Setting the Fermi velocity of TiGeSnC (Pmm2) by way of the biaxial strain in the (001) plane

The target for TiGeSnC (Pmm2) is a Fermi velocity of 3.470 ×10⁵ m/s, within 0.020 ×10⁵ m/s. The setting to find is the biaxial strain in the (001) plane, and PBE calculations in GPAW 26.7.0 are used for it. The choice is limited to -1, -0.5, 0, +0.5 and +1 %. Settings in between can't be run.

The search begins at 0 %, with a result of 3.542 ×10⁵ m/s. The value is above the target. To see which way the setting acts, we try +1 % and get 3.367 ×10⁵ m/s.

A linear estimate from the last two points puts the target near +0.41 %. We run the closest available setting, +0.5 %, and get 3.458 ×10⁵ m/s. Close enough to the target of 3.470 ×10⁵ m/s. The search ends after three runs.